At which strain along [001] under uniaxial stress does ZnS (zinc blende) attain a transverse strain of 0.34 %, to within 0.06 %? This was determined from PBEsol calculations performed with GPAW 26.7.0. Calculations are available only at the following settings: -1.6, -0.8, +0.8 and +1.6 %.

The first setting, +1.6 %, gives a value of -0.60 %. Because a crystal that is stretched in one direction usually shrinks across it, a value that is too low indicates on which side the target lies. The next run was therefore made at +0.8 % and yielded -0.30 %. A linear estimate from the last two results places the target near -0.91 %. At the closest available setting, -0.8 %, we obtain 0.31 %. The result is within the tolerance, so no further runs were required.